The task is to find the thickness of a film with (11-20) faces at which PtTeSe (P3m1) has a surface energy of 0.787 J/m², allowing a deviation of 0.010 J/m². To do so, we perform calculations with PET-OMat-S in UPET 0.3.1. Only the settings 3.9, 5.9, 7.8 and 9.8 Å are available for the calculations.

At 9.8 Å, the calculated value is 0.814 J/m². Since the first run sat at the edge of the available settings and its value was too high, the remaining settings all lie on one side. Of these, 5.9 Å is tried next and gives 0.659 J/m².

Since the results at 5.9 Å and 9.8 Å enclose the target, the next run is at 7.8 Å, between the two. The result is 0.790 J/m². With 0.790 J/m² at 7.8 Å, the target has been met. We needed three runs altogether.